For ZrO2 (P4_2/nmc), the aim is a mean nearest-neighbour distance of 2.0624 Å, within 0.0010 Å, and the biaxial strain in the (001) plane needed for it is sought through calculations with PBEsol in Quantum ESPRESSO 7.5. Runs could be performed at -1.5, -1, -0.5 and 0 % and at no other settings.

A first calculation at 0 % gives 2.0738 Å.

The value so far was too high. Since stretching a crystal usually moves its atoms apart, the next run moved to -1 %, which gave 2.0642 Å.

Further along, at -1.5 %, the value becomes 2.0594 Å, the previous step having been too short.

The search therefore ends without a match. Its closest result is 2.0642 Å, obtained with -1 %. The target of 2.0624 Å lies between the results for -1.5 % and -1 %, and a straight line through them would reach it at roughly -1.19 %.